Goal for Na3BrCl2 (P-6m2): find the biaxial strain in the (0001) plane that gives a minimum direct gap of 3.817 eV, to within 0.005 eV. Runs are done in the unnamed plane-wave code at the PBEsol level. Runs can be done only at -3, -1.5, 0, +1.5 and +3 %.

At 0 % the result is 3.848 eV.

Since the value is too high and the trend is unknown, a test run follows at -3 %: 3.768 eV.

A straight line through the last two runs reaches the target at about -1.2 %. The nearest available setting is -1.5 %, which gives 3.817 eV.

With 3.817 eV at -1.5 %, the search ends.